A search was made for the biaxial strain in the (010) plane at which the volume per atom of FeB2 (Pnma) equals 7.337 Å³ to within 0.020 Å³, using r2SCAN as implemented in VASP. Calculations are available only at -2, -1, 0, +1 and +2 %, so the search is confined to these settings.

The search begins at 0 %, where the value is 7.095 Å³. Because stretching a crystal usually gives it more volume, a result that is too low points to the side of the range where +1 % lies, and the run at that setting gave 7.209 Å³. Drawing a straight line through the last two points suggests a setting of about +2.1 %. The calculation at +2 %, the nearest possible value, gives 7.323 Å³. This lies within the tolerance, and the search ended there.